## Which of the crystals of two elements has the wanted elastic constant C44

Aim: among 13 crystals of two elements, find one with an elastic constant C44 of 34 GPa, within 4 GPa. Candidates are calculated one by one with PET-OMAD-S in UPET 0.3.1. Earlier calculations give the volume per atom of each candidate, as listed below.

<table>
<tr><th>candidate</th><th>structure</th><th>volume per atom (Å³)</th></tr>
<tr><td>NaGe3</td><td>Cu3Au type</td><td>18.748</td></tr>
<tr><td>OsO2</td><td>rutile</td><td>10.514</td></tr>
<tr><td>Mg3Sb2</td><td>P-3m1</td><td>25.700</td></tr>
<tr><td>W3Mo4</td><td>R3m</td><td>15.496</td></tr>
<tr><td>MoAs</td><td>I4_1md</td><td>15.868</td></tr>
<tr><td>Ba2Hg</td><td>I4/mmm</td><td>42.478</td></tr>
<tr><td>CuAu</td><td>P4/mmm</td><td>14.184</td></tr>
<tr><td>Cu3Au</td><td>Cu3Au type</td><td>12.777</td></tr>
<tr><td>AgMo3</td><td>Cu3Au type</td><td>15.366</td></tr>
<tr><td>Si9C</td><td>R3m</td><td>17.988</td></tr>
<tr><td>YHg</td><td>CsCl type</td><td>24.588</td></tr>
<tr><td>RbSb2</td><td>cubic Laves</td><td>31.686</td></tr>
<tr><td>SnO2</td><td>Pa-3</td><td>11.121</td></tr>
</table>

For crystals of two elements, earlier results link a larger volume per atom with a lower elastic constant C44 in most cases. That trend steers the choice of candidate. The first candidate is OsO2, with an elastic constant C44 of 91 GPa. That is too high, so next comes a crystal with a larger volume per atom: Mg3Sb2, at 25.700 Å³. It gives 18 GPa. A straight line through the last two results puts the target at a volume per atom of about 22.372 Å³. Of those left, YHg comes nearest (24.588 Å³) and gives 35 GPa. That result meets the target of 34 GPa, and the search stops after three runs.